The task is to find, among 8 sheets that contain selenium, one whose ionisation energy is 6.53 eV within 0.02 eV. The ionisation energy comes from PBE0@PBE calculations in GPAW, run for one candidate at a time. These runs start from structures that had already been relaxed with PBE+D3(BJ). Here is the band gap of each candidate, taken from earlier calculations:

| candidate | form | band gap (eV) |
|---|---|---|
| GaSe | single layer | 3.5 |
| ZrHf3Se4S4 | single layer | 2.2 |
| Bi2Te2Se | single layer | 2.0 |
| HfSeS | turned 180°, S over S | 2.1 |
| Zr2HfSe6 | 2 layers | 1.8 |
| PtSnSe2S2 | 2 layers | 2.2 |
| ZrHfSeS3 | single layer | 2.4 |
| ZrHfSe2S2 | single layer | 2.1 |

Earlier results for sheets that contain selenium show that those with a larger band gap mostly have a higher ionisation energy. That guides the choice of the next candidate. Starting with GaSe, the calculated ionisation energy is 6.67 eV. The last result lies above the target. Going to a smaller band gap, the choice is ZrHfSeS3 with 2.4 eV, giving 6.85 eV. The result for ZrHfSeS3 moved away from the target, against the rule of thumb, so the band gap is not all that matters here. The search goes on. To bring the value down, the next candidate has a smaller band gap: Bi2Te2Se (2.0 eV). The result is 6.00 eV. The result is below the target, so I moved to a crystal with a larger band gap, namely ZrHf3Se4S4 at 2.2 eV. It gives 6.55 eV. With this result inside the tolerance, the search is complete after four runs.